At what pressure does the volume per atom of HfPbSO2 (P4/mmm) come to 17.38 Å³? A result within 0.09 Å³ is accepted, and each run is made with PBE in CP2K. It is assumed that runs are possible at 0, 3, 6 and 12 GPa and at no other settings.

A first run is made at 0 GPa, and a value of 17.63 Å³ is obtained. The next setting is fixed by the observation that pressure lowers the volume per atom. As the present value is too high, the run is made at 6 GPa. It gives 16.80 Å³.

If the last two points are joined by a straight line, the target is met at roughly 1.8 GPa. At 3 GPa, the nearest setting that can be used, the result is 17.19 Å³. The target of 17.38 Å³ cannot be met with the available settings. It falls between the results for the adjacent settings 0 GPa and 3 GPa, neither of which is close enough. The setting 3 GPa is the nearest, with 17.19 Å³. By straight-line interpolation, the target would be reached at about 1.7 GPa.